Below, 11 crystals of the CsCl type are examined one at a time until one has a maximum zone-centre phonon frequency without LO shift within 5.00 cm⁻¹ of 127.94 cm⁻¹. Each maximum zone-centre phonon frequency without LO shift is calculated with PET-OMat-S in UPET 0.3.1.

The table below lists the volume per atom of each candidate, taken from earlier calculations.

| candidate | volume per atom (Å³) |
|---|---|
| TmHg | 24.790 |
| CaCd | 28.556 |
| AgRe | 15.792 |
| InRh | 16.971 |
| ThBi | 30.676 |
| DyAl | 23.195 |
| NbCu | 15.348 |
| ThAs | 24.483 |
| TiPt | 16.023 |
| BaZn | 35.088 |
| RuSi | 12.653 |

For crystals of the CsCl type, earlier results suggest that a larger volume per atom usually comes with a lower maximum zone-centre phonon frequency without LO shift, and the search follows this. We start with AgRe. Its maximum zone-centre phonon frequency without LO shift is 193.56 cm⁻¹. The value is too high, which points to a larger volume per atom. The next choice, TmHg at 24.790 Å³, yields 75.53 cm⁻¹. From a linear estimate based on the last two results, the target should lie at a volume per atom of roughly 20.795 Å³. We take DyAl, whose volume per atom of 23.195 Å³ is nearest, and get 215.28 cm⁻¹. Drawing a straight line through the last two results, we expect the target near a volume per atom of 24.192 Å³. ThAs, with 24.483 Å³, is the nearest remaining candidate and gives 131.19 cm⁻¹. The target of 127.94 cm⁻¹ is met by ThAs, at 131.19 cm⁻¹, after four runs.